Finding the biaxial strain in the (001) plane that gives RbH (rock salt) the wanted volume per atom

For RbH (rock salt), we look for the biaxial strain in the (001) plane at which the volume per atom comes to 24.06 Å³, allowing 0.06 Å³ either way. We use LDA in SIESTA 5.4.2 for each calculation. One practical point before we go on: calculations can be done only at -3, -2, -1 and 0 %.

Our first run is at 0 %. It gives 24.50 Å³.

The value so far is too high. Since stretching a crystal usually gives it more volume, the next run uses -1 %, and it gives 24.08 Å³. This result is within the tolerance, and we are done after two runs.